The task is to find the pressure at which Hg2TeSe (R-3m) has a lattice parameter a of 4.193 Å, within 0.002 Å. The runs use PET-OMat-S in UPET 0.3.1. Runs can be made only at 0, 0.5, 1 and 1.5 GPa. Settings in between cannot be run.

The first run is at 0 GPa. It gives 4.233 Å. Because pressure usually shortens the lattice parameters and the current value is too high, the next setting to try is 0.5 GPa. This yields 4.218 Å. A straight line through the last two runs reaches the target at about 1.33 GPa. The nearest available setting is 1.5 GPa. It gives 4.193 Å. The result is close enough to the target 4.193 Å. No further run is needed.